For SiPbP2 (P3m1), the biaxial strain in the (0001) plane is varied until the calculated minimum direct gap equals 0.85 eV within 0.01 eV. All runs use PBE+D3 in CP2K. Calculations are available only at the following settings: -0.8, 0, +0.8 and +1.6 %.

The first run, at 0 %, gives 0.76 eV. This is below the target. As a single run does not show in which direction to move, a second run is made at +0.8 %. It gives 0.67 eV. A linear estimate from the last two runs places the target near -0.80 %. The run is therefore made at -0.8 %, the closest available setting, and gives 0.85 eV. This meets the tolerance, and the search is complete after three runs.

A summary of the runs, arranged in the order in which they were made, is given in the following table.

```
strain (%)  minimum direct gap (eV)
0                              0.76
0.8                            0.67
-0.8                           0.85
```